### Finding the strain along [010] under uniaxial stress at which W2Mo2Si5Ge3 (Pm) reaches a target mean nearest-neighbour distance

We want to know at which strain along [010] under uniaxial stress the mean nearest-neighbour distance of W2Mo2Si5Ge3 (Pm) comes to 2.608 Å, allowing 0.001 Å either way. MACE-MPA-0 calculations in MACE will tell us. In this exercise, calculations are limited to 0, +1, +2 and +3 %.

The calculation at 0 % comes out at 2.611 Å.

With +1 %, the next run gives 2.608 Å. This is the only direction left, because the first run used the last setting at one end of the range and its value was too high. The result is within the tolerance, and the search is finished after two runs.